Required biaxial strain in the (001) plane for a given in-plane stress of MoSiGe (I4mm)

I want to know at what biaxial strain in the (001) plane the in-plane stress of MoSiGe (I4mm) comes to 4.350 GPa, within 0.800 GPa, and I determine this from PET-MAD-S 1.6 calculations run in UPET. Only the following settings can be run: -2, -1, +1 and +2 %.

The first run, at −2 %, gives −8.294 GPa.

The value so far is too low. Since more stretching needs more tensile stress, I moved to +1 %, which gave 4.227 GPa.

That is within tolerance, so I stopped there.